It was to be determined at which biaxial strain in the (001) plane the band gap of Zn2SeS (P-4m2) comes to 1.341 eV within 0.002 eV. Calculations were performed with GPAW at the WC level. The calculations were based on structures relaxed in advance with PBE. Runs are available at -1, 0, +1 and +2 % only.

At -1 %, a value of 1.344 eV was obtained in the first run.

A value above the target was obtained in the first run, which used a setting at one end of the range. The search is therefore continued on the one remaining side, with +1 %. The result is 1.319 eV.

As the results at -1 % and +1 % enclose the target, a run at 0 % was carried out next. The result was 1.340 eV.

This lies within the tolerance, and the search is ended.

An exact value of 1.341 eV would, by interpolation between the runs, correspond to about -0.25 %.